Reaching a target mean nearest-neighbour distance in YScGaN3 (Imm2) by varying the pressure

The task is to find the pressure that brings the mean nearest-neighbour distance of YScGaN3 (Imm2) to 2.1985 Å, within 0.0020 Å. Each run is an r2SCAN calculation in VASP 6.6.1. Runs are available only at 0, 2.5, 5, 7.5 and 10 GPa.

The starting point is 2.5 GPa. There the value is 2.1943 Å. At this point the value is too low. A known fact helps here: pressure usually brings the atoms closer together. It points the search toward 0 GPa. The value for 0 GPa is 2.2023 Å. The target of 2.1985 Å is bracketed by 0 GPa and 2.5 GPa. There is no setting between these two. Neither result is within the tolerance. We report 0 GPa as closest, with 2.2023 Å. A straight line between the two results hits the target at roughly 1.2 GPa.